We searched 11 crystals that contain indium for a Debye temperature of 245.86 K within 5.00 K, running r2SCAN+D3(BJ) in GPAW on one candidate at a time. Each candidate's volume per atom, taken from earlier calculations, is given in the table.

```
candidate     structure  volume per atom (Å³)
InP         zinc blende                25.363
AlGaInSb3          P3m1                30.539
LiInTe2           I-42d                32.493
GaIn3P4            Amm2                24.007
AlIn3Sb4           Pmm2                32.960
AlGaInP3           P3m1                21.911
LiInS2            I-42d                22.395
InP            wurtzite                25.313
GaIn3Sb4           Amm2                32.818
AlGaInAs3          P3m1                24.347
GaIn3Sb2P2         Amm2                28.192
```

Among crystals that contain indium, earlier results had shown that the Debye temperature was mostly lower where the volume per atom was larger. We used this to pick candidates.

For the first candidate, LiInS2, the Debye temperature came out as 267.47 K. This was too high, so the next candidate had a larger volume per atom: GaIn3P4, at 24.007 Å³. It gave 331.10 K. The step to GaIn3P4 led away from the target, against expectation, so the volume per atom did not tell the whole story. The search continued. Since the result was too high, we chose GaIn3Sb2P2, with a larger volume per atom of 28.192 Å³. It gave 255.17 K. The value exceeded the target, so we moved to a larger volume per atom and took AlGaInSb3 (30.539 Å³), which gave 246.28 K. This was the crystal the search had been looking for, found after four runs.